Tuning the uniaxial stress of Nb4N3 (I4/mmm) by strain along [110] under uniaxial stress

At which strain along [110] under uniaxial stress does the uniaxial stress of Nb4N3 (I4/mmm) reach 2.4 GPa, within 0.5 GPa? PBEsol calculations in VASP answer this. Only -1.5, -0.75, +0.75 and +1.5 % are available as settings for the runs.

Starting point: −1.5 %, giving −5.6 GPa. The current result is too low. Because more stretching needs more tensile stress, the step goes to +0.75 %. It gives 2.7 GPa. That meets the target 2.4 GPa within the tolerance. Search complete after two runs.